Goal: an effective electron mass of 0.67 mₑ, within 0.03 mₑ, among 13 crystals of three elements. Candidates are calculated singly with revPBE in GPAW. The structures used here come from an earlier relaxation with PBEsol. Table: band gap for each candidate, taken from earlier calculations.

| candidate | structure | band gap (eV) |
|---|---|---|
| Al3AsP2 | P3m1 | 1.406 |
| AlGa2As3 | Imm2 | 1.074 |
| Li2SO4 | Cmcm | 6.514 |
| SiSn3O8 | R-3 | 1.406 |
| SiSnC2 | P3m1 | 1.674 |
| ZrSO | P2_13 | 2.497 |
| Ba3SnS5 | I4/mcm | 1.691 |
| SrClF | P4/nmm | 6.066 |
| AlPO4 | I-4 | 5.998 |
| Mg3Hf2O7 | Cmc2_1 | 4.719 |
| LaScO3 | P3m1 | 3.641 |
| AlBiO3 | R3m | 2.629 |
| MgZn2S3 | I-4m2 | 2.651 |

Earlier results for crystals of three elements show that those with a larger band gap mostly have a larger effective electron mass. This guides the choice of the next candidate.

First comes AlGa2As3, whose effective electron mass is 0.07 mₑ. Too low, so we move to a larger band gap. For Mg3Hf2O7, with 4.719 eV, the result is 0.43 mₑ. Below the target: the next choice is SrClF, with a larger band gap of 6.066 eV, giving 0.57 mₑ. The result is too low. With a larger band gap of 6.514 eV, Li2SO4 is next and gives 0.67 mₑ. That meets the tolerance. The search ends here after four runs.